**Locating the biaxial strain in the (010) plane at which Si3GeSn4 (Pmm2) attains a required density**

The aim here is to find the biaxial strain in the (010) plane for which Si3GeSn4 (Pmm2) has a density of 4.87 g/cm³, to within 0.02 g/cm³. Calculations were carried out with VASP at the r2SCAN level. Runs are available at -2.4, -1.2, 0, +1.2 and +2.4 % and at no other settings.

Starting at +1.2 %, we obtain 4.69 g/cm³. Because stretching a crystal usually lowers its density, a result that is too low points towards -1.2 %. The calculation at that setting gives 4.86 g/cm³. This lies within the tolerance, and the search ends here.